Finding the biaxial strain in the (001) plane at which Cs2SnCl6 (Fm-3m) reaches a target volume per atom

We look for the biaxial strain in the (001) plane that brings the volume per atom of Cs2SnCl6 (Fm-3m) to 31.80 Å³ (tolerance 0.06 Å³), using vdW-DF-cx in SIESTA. Runs are possible only at -1.2, 0, +1.2 and +2.4 %.

The first try uses 0 % and yields 31.03 Å³. Because stretching a crystal usually gives it more volume, a value that is too low calls for a step toward +2.4 %. That run yields 31.83 Å³. This lies within the tolerance, so the search ends after two runs. By interpolation between the runs, exactly 31.80 Å³ would lie near +2.31 %.